### In search of the right biaxial strain in the (001) plane: the density of Si3Ge2 (C2/m)

My question here is simple: what biaxial strain in the (001) plane brings the density of Si3Ge2 (C2/m) to 3.732 g/cm³, give or take 0.010 g/cm³? To find out, I ran Tersoff calculations in LAMMPS. Only the following settings could be computed: -2.4, -1.2, 0, +1.2 and +2.4 %.

The first calculation, at 0 %, comes out at 3.627 g/cm³. So far the value was too low. It is well established that stretching a crystal usually lowers its density, so the next setting to try was −2.4 %, and it gave 3.732 g/cm³. That result lies within the tolerance, so two runs were all it took.